### Searching crystals that contain tellurium for a wanted density

Using HSE06 in VASP, we calculate the density of 13 crystals that contain tellurium one by one until we find a density of 2.9 g/cm³ within 0.2 g/cm³. The following table gives the known mean atomic mass of each candidate.

| candidate | mean atomic mass (u) |
|---|---|
| NaScTe2 (P4/mmm) | 80.8 |
| Rb2Te (antifluorite) | 99.5 |
| BiTe (R-3m) | 168.3 |
| SrTe (rock salt) | 107.6 |
| Na2Te (antifluorite) | 57.9 |
| SnTe (CsCl type) | 123.2 |
| BaTe (P6_3/mmc) | 132.5 |
| InTe (rock salt) | 121.2 |
| BeTe (zinc blende) | 68.3 |
| CdTe (zinc blende) | 120.0 |
| CdTe (rock salt) | 120.0 |
| PbTe (zinc blende) | 167.4 |
| SrTe (P6_3/mmc) | 107.6 |

In earlier work on crystals that contain tellurium, crystals with a higher mean atomic mass mostly had a higher density. We rely on this trend, within crystals that contain tellurium, to pick the next candidate.

1. We start with BaTe and obtain 4.1 g/cm³.
2. The value exceeds the target, so SrTe (rock salt), with a lower mean atomic mass of 107.6 u, comes next and gives 4.7 g/cm³.
3. The value for SrTe (rock salt) departs from the target, contrary to the guide. The mean atomic mass is evidently not the only thing that matters, so we keep searching. A lower mean atomic mass is needed after this high result, and BeTe, at 68.3 u, is calculated next, giving 5.1 g/cm³.
4. The result for BeTe moved away from the target, against the rule of thumb. So the mean atomic mass is not all that counts, and we continue the search. Since the result lies above the target, the next candidate has a lower mean atomic mass. It is Na2Te, at 57.9 u, and it gives 3.0 g/cm³.

We have found the crystal we were looking for, after four runs.